Which of 16 crystals that contain antimony has a Debye temperature of 336.8 K, within 7.0 K? We calculate the Debye temperature one candidate at a time with PET-OMat-S+D3(BJ) in UPET. For all candidates, the mean atomic mass is available beforehand:

<table>
<tr><th>candidate</th><th>mean atomic mass (u)</th></tr>
<tr><td>MgGeSbAs (I2_12_12_1)</td><td>73</td></tr>
<tr><td>Ga7Sb3As4 (R3m)</td><td>82</td></tr>
<tr><td>Al12BiSb2As3P6 (P1)</td><td>49</td></tr>
<tr><td>CsZnSb (P-6m2)</td><td>107</td></tr>
<tr><td>Al3SbAs2 (C222)</td><td>59</td></tr>
<tr><td>Ga4Sb2AsP (P-4m2)</td><td>79</td></tr>
<tr><td>Na3SbS3 (R3c)</td><td>41</td></tr>
<tr><td>Au3SbS3 (R3c)</td><td>116</td></tr>
<tr><td>Cs5Sr2Bi2Sb (I4mm)</td><td>138</td></tr>
<tr><td>CaLiSb (P4/nmm)</td><td>56</td></tr>
<tr><td>AlGa4Sb5 (R3m)</td><td>91</td></tr>
<tr><td>AlInSbAs (Pm)</td><td>85</td></tr>
<tr><td>Sb4Te3S3 (C2/m)</td><td>97</td></tr>
<tr><td>AlSb (zinc blende)</td><td>74</td></tr>
<tr><td>Al4GaInSb2As4 (Cm)</td><td>70</td></tr>
<tr><td>Al3In3Sb2As3P (P31m)</td><td>77</td></tr>
</table>

Among crystals that contain antimony, previous calculations indicate that those with a higher mean atomic mass tend to have a lower Debye temperature. The search uses this trend.

The search begins with CsZnSb. Its calculated Debye temperature is 188.9 K.

The value is too low. Next comes Al12BiSb2As3P6, with a lower mean atomic mass of 49 u, giving 368.6 K.

A linear estimate from the last two results places the target near a mean atomic mass of 59 u. The closest remaining candidate, Al3SbAs2 at 59 u, yields 338.4 K.

Al3SbAs2 meets the target with 338.4 K, after three runs.